Which shear strain between [001] and [100] gives GaIn2As3 (Imm2) the wanted mean nearest-neighbour distance

Calculations with PBE in the unnamed code determine at which shear strain between [001] and [100] the mean nearest-neighbour distance of GaIn2As3 (Imm2) reaches 2.541 Å, to within 0.001 Å. No setting other than 0, +2.25, +4.5 and +6.75 % can be run.

The first run, at +4.5 %, gives 2.544 Å.

Above the target, and with one run the way to go is unclear. The run at +2.25 % gives 2.549 Å.

By a linear estimate the target lies at about +5.9 %. The run at +6.75 %, the nearest setting, gives 2.539 Å.

No available setting reaches 2.541 Å within tolerance. The target lies between the results for +4.5 % and +6.75 %, and +6.75 % is the closer, at 2.539 Å. A linear estimate places the target at about +5.9 %.